# Controlling the density of MnFeNiPt (Pmmm) by biaxial strain in the (001) plane

For MnFeNiPt (Pmmm), we seek the biaxial strain in the (001) plane at which the density comes to 12.171 g/cm³ within 0.010 g/cm³, using PBEsol calculations in VASP 6.6.1. Calculations are available only at -0.75, 0, +0.75 and +1.5 %, so the answer must be chosen from these settings.

The search begins at 0 % with a value of 12.350 g/cm³. The value so far is too high. Since stretching a crystal usually lowers its density, the next run uses +0.75 %, which gives 12.260 g/cm³. A linear estimate places the target at about +1.49 %. At +1.5 %, the nearest available setting, the result is 12.174 g/cm³. This agrees with the target of 12.171 g/cm³ within the tolerance, so the search ends after three runs.

For reference, the runs described above are listed below in the order of execution.

\begin{tabular}{lr}
\hline
strain (\%) & density (g/cm³) \\
\hline
0 & 12.350 \\
0.75 & 12.260 \\
1.5 & 12.174 \\
\hline
\end{tabular}